# Search over biaxial strain in the (001) plane for a target Fermi velocity in GdC2 (I4/mmm)

Goal: find the biaxial strain in the (001) plane at which GdC2 (I4/mmm) has a Fermi velocity of 7.2 ×10⁵ m/s within 0.1 ×10⁵ m/s, using PBEsol calculations in VASP 6.6.1. At settings other than -2.4, -1.2, 0, +1.2 and +2.4 %, no runs can be done.

The search begins at +2.4 %, with a result of 6.3 ×10⁵ m/s.

Too low: that was the outcome of the first run, made at the end of the available range. With the search now confined to one side, 0 % is tried next and gives 6.8 ×10⁵ m/s.

Drawing a straight line through the last two points puts the target near -1.9 %, so -2.4 % comes next and gives 7.2 ×10⁵ m/s.

This falls within the tolerance, so the search for 7.2 ×10⁵ m/s ends with three runs.